Search over biaxial strain in the (010) plane for a specified maximum zone-centre phonon frequency without LO shift of ZrSnO4 (Cmmm)

We require the biaxial strain in the (010) plane that brings the maximum zone-centre phonon frequency without LO shift of ZrSnO4 (Cmmm) to 776 cm⁻¹ (tolerance 3 cm⁻¹). Runs were made with MACE at the MACE-MPA-0 level. Runs are limited to -3, -2, -1 and 0 %, and no intermediate settings are available.

A first calculation at 0 % yields 711 cm⁻¹.

Starting from an extreme setting produced a value that is too low, so every remaining candidate lies on the opposite side. Running -2 % next yields 750 cm⁻¹.

The last two runs, joined by a straight line, point to about -3.3 %. The run at -3 %, the nearest available, gives 777 cm⁻¹.

That is close enough to the target, and the search stops at this point.

All calculations referred to above are set out below in the order performed.

| strain (%) | max. phonon at Γ, no LO shift (cm⁻¹) |
|---|---|
| 0 | 711 |
| -2 | 750 |
| -3 | 777 |